**Searching platinum-doped crystals for a target change in volume per atom**

This section searches 8 platinum-doped crystals for one whose change in volume per atom is 0.691 %, within 0.050 %. Each candidate is calculated in turn with PBEsol in the unnamed code.

Earlier calculations provide the distance to the site's neighbours for every candidate, as listed in the table.

```
candidate,crystal structure,defect,mean distance to neighbours (Å)
AlNi,CsCl type,"Pt-doped, cell of 32 atoms",2.58
Nb,bcc,"Pt-doped, cell of 32 atoms",2.83
TiO2,I4_1/amd,"Pt-doped, cell of 30 atoms",1.98
In3Ni2,P-3m1,"Pt-doped, cell of 30 atoms",2.80
IrRu,Cm,"Pt-doped, cell of 30 atoms",2.72
Ni3Si,Cu3Au type,"Pt-doped, cell of 32 atoms",2.52
Cr3Ir,Pm-3n,"Pt-doped, cell of 32 atoms",2.59
NbN,NiAs type,"Pt-doped, cell of 36 atoms",2.36
```

Since earlier results for platinum-doped crystals show that those with a larger distance to the site's neighbours mostly have a smaller change in volume per atom, the distance to the site's neighbours of each candidate offered a guide to where its change in volume per atom would lie.

Pt-doped Cr3Ir is calculated first. Its change in volume per atom is 0.217 %. This is below the target, and Pt-doped NbN is chosen next for its smaller distance to the site's neighbours of 2.36 Å. It yields 0.744 %. This is above the target, and Pt-doped Ni3Si is chosen next for its larger distance to the site's neighbours of 2.52 Å. It yields 1.821 %. For Pt-doped Ni3Si, the value moved away from the target. The distance to the site's neighbours is evidently not the only factor, and the search continues. With the value too high, a candidate with a larger distance to the site's neighbours follows. Pt-doped AlNi, whose distance to the site's neighbours is 2.58 Å, gives 0.659 %. With this, the search has found the crystal it was looking for after four runs.